### Searching films with (100) faces for a target minimum direct gap

Among 10 films with (100) faces, I look for a minimum direct gap of 1.25 eV within 0.06 eV. Each candidate is calculated in turn with r2SCAN+D4 in the unnamed plane-wave code. For each candidate, earlier calculations provide the mean nearest-neighbour distance, which I list below.

```
candidate	crystal structure	film	mean nearest-neighbour distance (Å)
LaBiTeO2(100)	I4mm	8.1 Å	2.38
Ga5AsP3N(100)	Imm2	7.5 Å	2.21
Ga2AgAsSe2(100)	I-4m2	4.0 Å	2.37
ThSiO4(100)	I4_1/amd	10.7 Å	1.74
Zn2GaNO2(100)	Cmc2_1	14.4 Å	1.91
InAg2BS4(100)	I-4	11.1 Å	2.13
MgCdHg3S5(100)	Imm2	8.3 Å	2.46
Ag2S3(100)	Fdd2	12.0 Å	2.23
In2CuAsSe2(100)	I-4m2	8.4 Å	2.50
Ba2Sr2P2O(100)	I4/mmm	9.6 Å	2.77
```

Earlier results for films with (100) faces show that those with a larger mean nearest-neighbour distance mostly have a smaller minimum direct gap. I use this trend to guide the choice of the next candidate.

1. I start with Zn2GaNO2(100), whose minimum direct gap comes out as 1.78 eV.
2. Too high. A crystal with a larger mean nearest-neighbour distance comes next, namely InAg2BS4(100) at 2.13 Å, which gives 1.70 eV.
3. Since the value is too high, the next candidate should have a larger mean nearest-neighbour distance. I take Ag2S3(100) (2.23 Å), which yields 1.24 eV.

This crystal is the one sought, as its value is close enough to 1.25 eV to meet the tolerance.